Among 10 crystals that contain cadmium we look for a crystal whose band gap is 2.63 eV to within 0.08 eV. Each candidate is calculated separately with RS-DDH, using VASP. The structures were not relaxed with the method used here but were obtained earlier with r2SCAN. For all candidates the mean atomic mass is known in advance:

```
candidate,structure,mean atomic mass (u)
ZnCdHgTe3,Imm2,126.9
Cd3HgTe4,P3m1,131.0
CdTe,zinc blende,120.0
ZnCdSeS,Pmm2,72.2
MgCdSeS,Pmm2,61.9
Cd3TeS2,I-4m2,88.2
Cd3HgS4,P3m1,83.3
BeCdSeS,Pmm2,58.1
ZnCdHgSe3,Imm2,102.5
Mg3Cd2O5,Immm,37.8
```

For crystals that contain cadmium, earlier results suggest that a higher mean atomic mass usually comes with a smaller band gap, so the choice follows that trend.

First, Cd3TeS2 is calculated, with a band gap of 1.32 eV. The last value is too low. Choosing a lower mean atomic mass leads to Mg3Cd2O5, with a mean atomic mass of 37.8 u, which gives 3.38 eV. The last two points, taken on a straight line, give about 56.1 u as the mean atomic mass for the target. The nearest remaining crystal is BeCdSeS, at 58.1 u, and it yields 2.61 eV. Since this value is within the tolerance of the target, the crystal is the one sought, found after three runs.